Which biaxial strain in the (0001) plane brings the volume per atom of HfSeS (P3m1) to 24.14 Å³, give or take 0.08 Å³? The answer comes from r2SCAN+D3(BJ) calculations in GPAW. No values are stored for settings other than -1.5, 0, +1.5 and +3 %.

The search opens with a run at −1.5 %, which gives 23.07 Å³. The value so far is too low. Since stretching a crystal usually gives it more volume, the next run uses 0 %, which gives 23.62 Å³. Following a straight line through the last two points, the target should be reached near +1.4 %. At +1.5 %, the closest available setting, the result is 24.16 Å³. Since this lies within the tolerance of the target, no further runs are needed.